We searched 10 crystals of the Cu3Au type for one with a Debye temperature of 463.67 K, within 8.00 K. Each candidate was calculated in turn with MACE-MPA-0 in MACE 0.3.16.

The table below lists the volume per atom of each candidate from earlier calculations.

```
candidate  volume per atom (Å³)
YNi3                      14.51
Pd3Pt                     15.42
Ti3Ag                     17.12
Al3Pt                     14.75
CaIn3                     26.45
AgMo3                     15.94
Co3Cu                     11.18
PtIr3                     14.58
MgGa3                     18.69
AgBi3                     28.93
```

We guided the choice by a trend seen in earlier results for crystals of the Cu3Au type. Those with a larger volume per atom mostly show a lower Debye temperature.

We began with YNi3, which gives 373.95 K.

The value is too low. The next candidate, Co3Cu, has a smaller volume per atom of 11.18 Å³ and gives 468.81 K.

Its value matches 463.67 K within the tolerance, so this crystal is the one we looked for.